For SrZnPdGe2 (I-4m2), we search for the strain along [100] under uniaxial stress that gives a density of 6.555 g/cm³, within 0.008 g/cm³, using PET-OMat-S as implemented in UPET. We compute this quantity only at -1.5, 0, +1.5 and +3 %.

The first run, at 0 %, gives 6.605 g/cm³. So far the value is too high. The known trend that stretching a crystal usually lowers its density points toward +1.5 %, and the run there produces 6.556 g/cm³. This result lies within the tolerance, and the search ends.